We sought the strain along [111] under uniaxial stress at which the mean nearest-neighbour distance of GaAs (zinc blende) reaches 2.45 Å, within 0.01 Å, using PBE calculations in VASP 6.6.1. Runs are available at -4.5, -3, -1.5 and 0 % and at no other settings.

A calculation at 0 % gives a value of 2.49 Å. Given that stretching a crystal usually moves its atoms apart, and that the value found so far is too high, the search continues at -1.5 %. The result there is 2.47 Å. A straight line through the last two runs reaches the target at about -3.0 %. The nearest available setting is -3 %, which gives 2.45 Å. This meets the target within the tolerance, and the search is therefore complete.